This entry records a search among 13 films that contain yttrium for one with an ionisation energy of 5.63 eV, within 0.20 eV. Candidates are calculated one after another with PBE0@PBE, using GPAW 26.7.0. All structures used here had previously been relaxed with PBE. For reference, the table below lists the band gap of every candidate from previous calculations.

| candidate | crystal structure | film | band gap (eV) |
|---|---|---|---|
| Y2SeO2(11-20) | P-3m1 | 7.7 Å | 3.9 |
| YIn3O6(0001) | – | 10 Å, Y at the surface | 3.9 |
| YTaO4(010) | P2/c | 5.5 Å | 7.3 |
| YAl2InN4(11-20) | P3m1 | 5.1 Å | 2.5 |
| YNbO4(001) | P2/c | 10.6 Å | 6.2 |
| YF3(010) | Pnma | 10.4 Å | 10.2 |
| LaLu2YO6(11-20) | – | 8 Å, Y at the surface | 4.9 |
| YTeF(100) | P4/nmm | 10.1 Å | 2.4 |
| Y2Si2O7(110) | C2/m | 10.8 Å | 6.6 |
| NaYS2(11-20) | R-3m | 4.0 Å | 4.9 |
| NaYF4(11-20) | R-3m | 7.9 Å | 9.0 |
| LaYO3(11-20) | P3m1 | 7.6 Å | 5.0 |
| YClO(100) | P4/nmm | 7.8 Å | 6.6 |

Earlier results for films that contain yttrium show that those with a larger band gap mostly have a higher ionisation energy, which guides the choice of candidate.

1. The search starts with YNbO4(001), which gives 8.80 eV.
2. This is too high, so a crystal with a smaller band gap is tried next: YAl2InN4(11-20), whose band gap is 2.5 eV. It gives 5.33 eV.
3. The value is below the target. The next candidate has a larger band gap: Y2SeO2(11-20), at 3.9 eV, which gives 5.44 eV.

The search is complete after three runs, as this is the crystal sought.